In this example we search for a value of the pressure. At that value, the volume per atom of GaAlN2 (R-3m) should be 8.90 Å³, give or take 0.02 Å³. We use PBE in CP2K for every run. Only the following settings can be chosen for a run: 0, 3, 6 and 12 GPa.

The first run is at 3 GPa. It gives 9.02 Å³.

The current value is too high. Here the physics helps, since pressure lowers the volume per atom. The next setting is therefore 6 GPa. It gives 8.91 Å³. The target is reached at 6 GPa. The calculated value there is 8.91 Å³. We used two runs in total.